# Finding the biaxial strain in the (0001) plane at which AlBN2 (P3m1) has the band gap we want

Which biaxial strain in the (0001) plane brings the band gap of AlBN2 (P3m1) to 5.83 eV? We accept anything within 0.05 eV. To find out, we run GLLB-SC in GPAW 26.7.0. One point on the geometry. The structures come from an earlier relaxation with PBEsol. Nothing between the listed points is computed. The available settings are -3, -2, -1 and 0 %.

The first run is at 0 %. It gives 6.44 eV.

With the extreme setting yielding an excessive value in the first run, the remaining candidates all lie on a single side. The subsequent calculation at -1 % returns 6.24 eV.

A linear estimate from the last two points puts the target near -3.0 %. We run at -3 %, the closest available setting. That gives 5.73 eV.

Between -3 % and -1 % the value crosses the target. We try -2 % in that range and get 6.00 eV.

Look at -3 % and -2 %, which sit next to each other. The target 5.83 eV falls between their results. But neither one is close enough. Of the two, -3 % comes closest, at 5.73 eV. Drawing a line between them, we would hit the target near -2.6 %.